**Screening crystals that contain ruthenium for a target density of states near the Fermi level**

Among 12 crystals that contain ruthenium, we look for one with a density of states near the Fermi level of 1.00 states/eV per atom within 0.03 states/eV per atom, calculating candidates one at a time with PBEsol in VASP 6.6.1. The calculations use structures previously relaxed with PBE. For all candidates, the mean atomic mass is known beforehand and listed below.

```
candidate           mean atomic mass (u)
NiCuIrRu (Pmm2)                    103.9
ZrCrRu2 (P4/mmm)                    86.3
Al3CoCuRu (Amm2)                    50.7
MnCo2RuPb2 (P-3m1)                 114.7
Pt4Ru (I4/mmm)                     176.3
NiRu (P4/mmm)                       79.9
RuBiO3 (R3m)                        71.6
TiRu2BiO6 (R3)                      55.5
Sr2ZrRuO6 (P4/mmm)                  46.4
TiNb3Ru4 (Cmmm)                     91.4
Co2RuSi6 (Immm)                     43.0
Ba2TiRuO6 (P4/mmm)                  52.0
```

The choice uses the trend found earlier for crystals that contain ruthenium: a higher mean atomic mass mostly comes with a higher density of states near the Fermi level.

For the first candidate, TiRu2BiO6, the density of states near the Fermi level is 0.52 states/eV per atom. This is too low, so a crystal with a higher mean atomic mass follows: NiCuIrRu (103.9 u), which gives 1.01 states/eV per atom. This is the crystal sought, and the search ends.